**Search over biaxial strain in the (11-20) plane for a target mean nearest-neighbour distance in ThRu3Si2 (P6/mmm)**

At what biaxial strain in the (11-20) plane does the mean nearest-neighbour distance of ThRu3Si2 (P6/mmm) come to 2.594 Å, within 0.001 Å? To answer this, we carried out PET-OMat-S calculations with UPET. The setting can take only the values 0, +1, +2 and +3 %, and no other values were available for the calculations.

A first run at +2 % gives 2.585 Å.

Our value is too low. We know that stretching a crystal usually moves its atoms apart, so the next setting to try is +3 %, and it yields 2.593 Å.

That result lies within the tolerance, so the search stops after two runs.